## Selecting a crystal by minimum direct gap from crystals that contain magnesium

We search 9 crystals that contain magnesium for a minimum direct gap of 1.9 eV, within 0.2 eV, running PBE0 in VASP 6.6.1 on a single candidate at each step. The crystal structures come from a prior relaxation with PBE.

We already know the mean atomic mass of each candidate. The values follow.

```
candidate	mean atomic mass (u)
Mg6Se5S (Cm)	47.73
MgZn2CdS4 (Pm)	49.46
MgSnPb4Te6 (P-3m1)	144.78
Ba3MgNb2O9 (P-3m1)	51.07
Mg4TeSe2S (P3m1)	51.85
Li2MgSiS4 (Pmn2_1)	24.31
Mg3P2O8 (P2_1/c)	20.22
Mg2SnO4 (spinel)	33.05
MgH2 (rutile)	8.77
```

For crystals that contain magnesium, earlier results indicate that the mean atomic mass and the minimum direct gap mostly move in opposite directions. The search therefore picks candidates by their mean atomic mass.

The search begins with MgZn2CdS4. Its minimum direct gap comes out at 3.7 eV.

Too high, so we turn to Mg4TeSe2S, whose mean atomic mass of 51.85 u is higher. It gives 3.1 eV.

This is too high, so the next candidate has a higher mean atomic mass: MgSnPb4Te6, at 144.78 u. It gives 1.6 eV.

This concludes the search with no crystal found. The data collected so far, together with the rule that steers the search, require mean atomic mass between 51.85 u and 144.78 u for a crystal at 1.9 eV. None of the remaining candidates meets this condition. The closest case is that of MgSnPb4Te6, at 1.6 eV, and the search stops after three runs.